At which biaxial strain in the (001) plane does the volume per atom of TaAl2W3Mo2 (C2) come to 15.18 Å³, within 0.02 Å³? Calculations with PBEsol, performed in VASP, are used to answer this. Only the following settings can be evaluated: -1.5, -1, -0.5 and 0 %.

At −0.5 %, the initial run gives 15.29 Å³. At this stage the result is too high. It is known that stretching a crystal usually gives it more volume. The search therefore moves to −1.5 %, where the value is 15.07 Å³. A straight line through the last two runs reaches the target at about −1.00 %. The nearest available setting is −1 %, which gives 15.18 Å³. This is within the tolerance of the target, and the search ends.

For reference, the complete set of runs is tabulated below in the sequence in which they were carried out.

| strain (%) | volume per atom (Å³) |
|---|---|
| −0.5 | 15.29 |
| −1.5 | 15.07 |
| −1 | 15.18 |